## Searching crystals that contain mercury for a given band gap

Which of 11 crystals that contain mercury has a band gap of 3.53 eV, within 0.10 eV? This is answered by calculating the band gap of one candidate at a time, with GLLB-SC in GPAW. The crystal structures had been relaxed with r2SCAN+D3(BJ) before these calculations were made.

For every candidate, the mean atomic mass is already known. It is given in the following table.

| candidate | mean atomic mass (u) |
|---|---|
| HgSnSe2 (R3m) | 119 |
| Hg3Bi2S2Cl8 (C2/m) | 91 |
| HgI2 (P4_2/nmc) | 151 |
| Hg2TeO3 (Pma2) | 96 |
| Hg2ICl (I4mm) | 141 |
| HgCl (I4/mmm) | 118 |
| HgPbSe2 (R3m) | 141 |
| Hg3AsSe3SI (P6_3mc) | 119 |
| HgPbTe2 (R3m) | 166 |
| HgBr (I4/mmm) | 140 |
| HgI (I4/mmm) | 164 |

Within crystals that contain mercury, previous results show an opposite trend between the two properties: as the mean atomic mass increases, the band gap mostly decreases. The next candidate is chosen with this in mind.

The first candidate is HgI2, and its band gap comes out as 2.10 eV. To bring the result up, the search picks a crystal with a lower mean atomic mass: HgSnSe2 (119 u). It gives 0.73 eV. HgSnSe2 did not follow the rule of thumb: its result lies further from the target. The mean atomic mass is therefore not all that matters. The search goes on. To bring the result up, the search picks a crystal with a lower mean atomic mass: Hg2TeO3 (96 u). It gives 3.47 eV. This is the crystal that was looked for, found after three runs.